Which of 12 crystals that contain aluminium has a minimum direct gap of 1.664 eV, within 0.100 eV? We calculate the minimum direct gap for one candidate at a time, with r2SCAN in VASP 6.6.1. A separate method, PBEsol, was used earlier to relax the crystal structures. We already know the mean atomic mass of all candidates. Here it is.

| candidate | mean atomic mass (u) |
|---|---|
| NbAlPb2O6 (Amm2) | 63.0 |
| Al3GaS6 (R3) | 34.3 |
| AlGa3As2N2 (P-4m2) | 51.8 |
| YAlO3 (P6_3/mmc) | 32.8 |
| Al2In2As3P (R3m) | 67.4 |
| AlNO4 (P2_1) | 17.5 |
| YScAlN3 (Imm2) | 33.8 |
| Lu2ScAlO6 (P4/mmm) | 51.8 |
| NaLiAl2Se4 (C222_1) | 50.0 |
| LiScNbAlO6 (Pm) | 26.8 |
| Al3InO6 (R3) | 29.2 |
| AlCuSb2P2 (C2) | 66.0 |

The choice follows a trend seen in earlier results for crystals that contain aluminium. In these crystals, the minimum direct gap mostly falls as the mean atomic mass rises. A higher mean atomic mass usually means a smaller minimum direct gap.

The first candidate is AlNO4. Its minimum direct gap comes out at 6.359 eV. The result is above the target. We turn to a crystal with a higher mean atomic mass: NbAlPb2O6, at 63.0 u. Its result is 1.624 eV. The result is within the tolerance of the target value. This crystal is the answer.